**A search among point defects in crystals that contain aluminium for a given maximum gap near the Fermi level**

Calculations with PBEsol in GPAW are made one candidate at a time to find which of 15 point defects in crystals that contain aluminium has a maximum gap near the Fermi level of 1.175 eV, within 0.040 eV.

The distance to the site's neighbours of each candidate is known from earlier calculations and is listed below.

```
candidate	crystal structure	defect	mean distance to neighbours (Å)
Ga3AlAs4	P3m1	Bi-doped, cell of 32 atoms	2.63
ScAlIn2O6	R3	Sn-doped, cell of 40 atoms	2.10
ZnAl4SnO8	C2/m	12.5% N	1.92
Al2TeSe	–	11.1% As, sheet	2.41
AlBN2	P-4m2	25% O, −1% biaxial strain in the (001) plane	1.89
ScAl2Ga3As6	P31m	Mg-doped, cell of 36 atoms	2.58
GaAlAs2	R3m	Sb-doped, cell of 28 atoms	2.60
Al5AsP4	I-4m2	Sb-doped, cell of 30 atoms	2.59
Al2CO	P-6m2	Ti-doped, cell of 32 atoms	2.06
Al2InP3	P3m1	Cd-doped, cell of 24 atoms	2.50
Al2Ga3As5	Cm	C-doped, cell of 30 atoms	2.02
Al5Ga2As7	C2	Zn-doped, cell of 28 atoms	2.44
Al4C3	R-3m	Cd-doped, cell of 28 atoms	2.30
Al3InAs4	Cm	16.7% Zn	2.45
ScAlCu2O4	P2/m	25% Cd	2.11
```

The choice of candidates follows a trend seen in earlier results for point defects in crystals that contain aluminium, where a larger distance to the site's neighbours mostly goes with a smaller maximum gap near the Fermi level.

1. The search starts with Bi-doped Ga3AlAs4, which gives 0.263 eV.
2. This is below the target, so the next candidate has a smaller distance to the site's neighbours: ScAlCu2O4 with 25% Cd, with a distance to the site's neighbours of 2.11 Å. It gives 1.351 eV.
3. Since the value exceeds the target, a crystal with a larger distance to the site's neighbours is chosen next. This is Cd-doped Al4C3, at 2.30 Å, which gives 1.818 eV.
4. With Cd-doped Al4C3, the result moved away from the target instead of toward it. The distance to the site's neighbours evidently does not account for everything, and the search continues. With the result too high, the search turns to a larger distance to the site's neighbours. Sb-doped GaAlAs2, with 2.60 Å, gives 0.840 eV.
5. From a straight line through the last two results, the target corresponds to a distance to the site's neighbours of about 2.50 Å. The nearest candidate left is Cd-doped Al2InP3, with 2.50 Å. It gives 1.021 eV.
6. Linear estimation from the last two results places the target near a distance to the site's neighbours of 2.41 Å. The closest remaining candidate is Al2TeSe with 11.1% As, at 2.41 Å, which gives 1.176 eV.

The result agrees with the target of 1.175 eV within the tolerance. The search ends with this crystal.